Here we search 11 crystals that contain calcium for a formation energy of -2.576 eV/atom, allowing 0.100 eV/atom. The calculations use PBEsol in VASP 6.6.1 and treat one candidate at a time.

Before starting, it helps to recall the volume per atom of the candidates, known from earlier calculations:

<table>
<tr><th>candidate</th><th>volume per atom (Å³)</th></tr>
<tr><td>SrCaHf2O6 (P4/mmm)</td><td>13.6</td></tr>
<tr><td>CaZrMn4Si4 (C2/m)</td><td>14.7</td></tr>
<tr><td>NaCaSiHO4 (P2_1)</td><td>11.6</td></tr>
<tr><td>CaTi2Pb2 (P4/nmm)</td><td>25.2</td></tr>
<tr><td>Ca3In2P4 (Pnnm)</td><td>23.2</td></tr>
<tr><td>CaAs2C (R-3m)</td><td>29.4</td></tr>
<tr><td>Ba3CaNb2O9 (P-3m1)</td><td>14.6</td></tr>
<tr><td>Ca3Ag3As2P (P3)</td><td>20.1</td></tr>
<tr><td>CaLa2TiO6 (R-3)</td><td>13.4</td></tr>
<tr><td>BaCaZr2O6 (Imm2)</td><td>13.8</td></tr>
<tr><td>CaSi2 (P6/mmm)</td><td>19.8</td></tr>
</table>

Among crystals that contain calcium, a larger volume per atom has mostly gone together with a higher formation energy in earlier results. This helps us decide which candidate to try next. For CaTi2Pb2, the first crystal we calculate, the formation energy is 0.146 eV/atom. This is too high, so we turn to a crystal with a smaller volume per atom: CaZrMn4Si4, whose volume per atom is 14.7 Å³. It gives -0.540 eV/atom. The result is above the target. We therefore choose a candidate with a smaller volume per atom, namely NaCaSiHO4 at 11.6 Å³, and obtain -2.527 eV/atom. That matches the target of -2.576 eV/atom, so this is the crystal we wanted, and the search is complete after three runs.